**Search among crystals of space group I4/mmm for a set density**

The aim is to find, among 10 crystals of space group I4/mmm, one with a density of 5.9 g/cm³ to within 0.4 g/cm³. Each candidate is calculated in turn with PBE in VASP 6.6.1.

The table below lists the mean atomic mass of each candidate, which is already known:

```
candidate  mean atomic mass (u)
GeSb2                     105.4
ZnAu2                     153.1
Li2C                        8.6
CoC2                       27.7
HgS2                       88.2
ZrTa2N4                    72.7
Hf3Be                     136.1
Ga2Ge                      70.7
Pd2Cl                      82.8
Li4GeN2                    18.3
```

In earlier results for crystals of space group I4/mmm, the mean atomic mass and the density mostly rose together, with a higher mean atomic mass matching a higher density. This informs which candidate comes next. Starting with Pd2Cl, we obtain 7.5 g/cm³. To bring the value down, the next candidate has a lower mean atomic mass. This is ZrTa2N4 at 72.7 u, giving 10.4 g/cm³. ZrTa2N4 did not follow the expected trend: its result lies further from the target. Other factors besides the mean atomic mass matter, and the search continues. Since the value is above the target, we turn to Li4GeN2, with a lower mean atomic mass of 18.3 u. It returns 3.0 g/cm³. A straight line through the last two results puts the target at a mean atomic mass of about 39.6 u. Of the remaining candidates, CoC2 comes nearest (27.7 u), and it gives 5.4 g/cm³. The result falls short of the target. We move to a higher mean atomic mass and take Ga2Ge (70.7 u), which yields 6.1 g/cm³. That meets the target of 5.9 g/cm³ within the tolerance. The search ends here, after five runs.